At which biaxial strain in the (001) plane does the mean nearest-neighbour distance of GeSn (I-4m2) reach 2.620 Å, within 0.001 Å? We answer this with PBEsol calculations in VASP 6.6.1. We can run calculations at 0, +0.8, +1.6 and +2.4 %, and at no other settings.

At 0 %, the starting point, the result is 2.612 Å. It is well established that stretching a crystal usually moves its atoms apart. With the current value too low, the sensible next choice is +1.6 %, and it yields 2.628 Å. A linear estimate through the two most recent results points to about +0.80 %. At +0.8 %, the nearest setting available, we get 2.620 Å. The result falls within the tolerance, which completes the search in three runs.